Locating the thickness of a film with (100) faces at which YSc2InN4 (I-4m2) reaches a target ionisation energy

At which thickness of a film with (100) faces does the ionisation energy of YSc2InN4 (I-4m2) reach 3.621 eV, within 0.008 eV? This is answered with PBEsol calculations in Quantum ESPRESSO. Runs are available only at 4.6, 6.9, 9.3 and 11.6 Å.

Run 1 at 9.3 Å yields 3.776 eV.

This is above the target. To find which way to go, a second run follows at 11.6 Å. It gives 3.778 eV.

The value moved away from the target, so the next run is on the other side, at 4.6 Å. It gives 3.623 eV.

This is within tolerance. The search ends.